Sought: the biaxial strain in the (100) plane at which Ga2Ru (Fddd) has an in-plane stress of -4.066 GPa, within 0.700 GPa. Calculated with r2SCAN-L in VASP 6.6.1. Calculations can be run at -2, -1, +1 and +2 % only.

Starting at -2 % gives -7.801 GPa. So far the result is too low, and because more stretching needs more tensile stress, the search moves to -1 %: -3.589 GPa. That is close enough to the target, so the search stops here. Interpolation between the runs puts exactly -4.066 GPa at about -1.11 %.